# A search among crystals of space group R3m that contain sulfur for a given minimum direct gap

Using PBEsol in the unnamed plane-wave code, we calculate the minimum direct gap of 11 crystals of space group R3m that contain sulfur one by one until one reaches 0.46 eV within 0.07 eV. Each candidate already has a calculated mean nearest-neighbour distance, shown in the table.

\begin{tabular}{lr}
\hline
candidate & mean nearest-neighbour distance (Å) \\
\hline
Zn2SeS & 2.35 \\
AuCSN & 1.52 \\
Zn3Hg2S5 & 2.37 \\
Zn5Te3S2 & 2.44 \\
Be4CdSe2S3 & 2.15 \\
Cd5Se4S & 2.60 \\
Zn5Se4S & 2.40 \\
Zn2Cd2SeS3 & 2.42 \\
Pb5Te2Se2S & 3.06 \\
Zn3Be2SeS4 & 2.20 \\
Zn3CdSeS3 & 2.37 \\
\hline
\end{tabular}

Among crystals of space group R3m that contain sulfur, a larger mean nearest-neighbour distance mostly goes with a smaller minimum direct gap, according to earlier results. The search uses this to pick the next candidate.

The search starts with Zn2Cd2SeS3 and yields 1.08 eV.

The result exceeds the target. We therefore pick Cd5Se4S, whose mean nearest-neighbour distance is larger at 2.60 Å, and obtain 0.50 eV.

This crystal meets 0.46 eV, and the search concludes.